The aim was to find the pressure at which the density of RbHgBr3 (cubic perovskite) reached 5.307 g/cm³, within 0.030 g/cm³. This was determined by calculations with MACE-MPA-0 in MACE 0.3.16. No settings other than 0, 1, 2, 3 and 4 GPa could be used for the runs.

The first run, at 4 GPa, gave 5.442 g/cm³. The current value was too high, and because pressure raises the density, the search turned to the side this implied. At 2 GPa the result was 5.151 g/cm³. A linear estimate from the last two runs placed the target near 3.1 GPa. The run was made at the closest available setting, 3 GPa, and gave 5.303 g/cm³. The search was completed at 3 GPa, where the value of 5.303 g/cm³ met the target.